### Finding the biaxial strain in the (001) plane that gives AlInAsP (Pmm2) the wanted density

For AlInAsP (Pmm2) I looked for the biaxial strain in the (001) plane that gives a density of 4.030 g/cm³, accepting a deviation of up to 0.010 g/cm³. The calculations were done with PBE in VASP 6.6.1. My runs are limited to -3, -1.5, 0, +1.5 and +3 %.

The first run, at +1.5 %, gives 4.082 g/cm³.

It is known that stretching a crystal usually lowers its density. The value I have is too high, so I stepped to +3 % on the appropriate side and obtained 4.030 g/cm³. This is close enough to the target of 4.030 g/cm³, and the search ends after two runs.